## Crystals that contain aluminium: search for a given Young's modulus

Goal: find among 11 crystals that contain aluminium a crystal whose Young's modulus is 55.5 GPa, within 4.0 GPa. Each candidate was calculated separately with PET-OMAD-S+D3(BJ) in UPET. Values of formation energy for all candidates were available from earlier calculations:

```
candidate           formation energy (eV/atom)
YAl2In2N5 (Cm)                          -0.902
Al4Se3S (P3m1)                          -0.663
Al5AsP4 (I-4)                           -0.481
Al2SbAs (P-4m2)                         -0.169
Al2GaIn2N5 (R3m)                        -0.685
AlIn4Sb3P2 (R3m)                        -0.011
Al5As2P3 (I-4m2)                        -0.446
ScAl3In4N8 (Pm)                         -0.759
Al3SbAsP (Imm2)                         -0.265
Al4SbAs3 (R3m)                          -0.252
Al3GaIn2As3P3 (Cm)                      -0.304
```

For crystals that contain aluminium, earlier results indicated that the Young's modulus is mostly lower where the formation energy is higher. The choice was guided by this.

The first candidate was ScAl3In4N8, and its Young's modulus came out as 160.5 GPa.

Too high. The next candidate, Al2SbAs, had a higher formation energy of -0.169 eV/atom and came out at 83.2 GPa.

The value was above the target. We moved to a higher formation energy and took AlIn4Sb3P2 (-0.011 eV/atom), which gave 53.7 GPa.

That matched the target of 55.5 GPa, and no further crystals were checked.